Among 13 crystals that contain arsenic, we look for a band gap of 2.19 eV, within 0.05 eV. The band gap of each candidate is calculated in turn, with LAK in VASP 6.6.1. Before these calculations, the structures had been relaxed with HSE06, which is not the method used for the values here.

We do know one thing in advance: the mean atomic mass of each candidate, listed below.

| candidate | mean atomic mass (u) |
|---|---|
| AlCdAsSe (R3m) | 73.3 |
| Al4GaAsP4 (Cm) | 37.6 |
| CdGeAsP (Cc) | 72.7 |
| Al2BAs3 (Imm2) | 48.3 |
| ZnAl4As4Se (R3m) | 55.2 |
| MgGeSbAs (I2_12_12_1) | 73.4 |
| Cd4Si3GeAs4P4 (P1) | 64.4 |
| ZnAlAsSe (R3m) | 61.6 |
| MgGeAs2 (I-42d) | 61.7 |
| Cd2SiGeAs2P2 (P1) | 67.2 |
| Al4HgAs4Se (R3m) | 68.7 |
| Cd4SiGe3As4P4 (P1) | 69.9 |
| CdSiAsP (Cc) | 61.6 |

For crystals that contain arsenic, earlier results give a useful rule: the mean atomic mass and the band gap mostly move in opposite directions, so a higher mean atomic mass points to a smaller band gap. We let this guide the search.

1. The search starts at Cd2SiGeAs2P2, and the band gap we obtain is 1.58 eV.
2. Too low. We therefore choose ZnAl4As4Se, with a lower mean atomic mass of 55.2 u, and obtain 2.16 eV.

That is within the tolerance, so this crystal is the one we wanted.